We seek the pressure at which KNbO3 (R3m) has a volume per atom of 12.829 Å³. A deviation of 0.020 Å³ is accepted. The volume per atom is calculated with PBEsol, using VASP. Only the settings 0, 2, 4 and 6 GPa can be computed. Values between them are not available.

We begin at 2 GPa. The result is 12.652 Å³.

The current value is too low. We recall that pressure lowers the volume per atom. This points to 0 GPa as the next setting, and the calculation gives 12.831 Å³. This lies within the tolerance of the target, so the search ends.